## Setting the share of Zr replaced by Ti to reach a chosen mean nearest-neighbour distance in ZrZnN2 (P3m1)

The task is to set the share of Zr replaced by Ti so that the mean nearest-neighbour distance of ZrZnN2 (P3m1) is 2.0212 Å, give or take 0.0050 Å. We use r2SCAN calculations in the unnamed code. Only the following settings are possible for the runs: 0, 33.3, 66.7 and 100 %.

We begin with a run at 0 %. It gives 2.0354 Å. The search started at one end of the range, and the result was too high. That leaves only the settings on one side. I chose 33.3 % for the next run. The result was 2.0124 Å. The search ends without a match. The target is 2.0212 Å. The results for 0 % and 33.3 % lie on either side of it, but neither is close enough. The best is 33.3 %, which gave 2.0124 Å. Linear interpolation puts the target at about 21 %.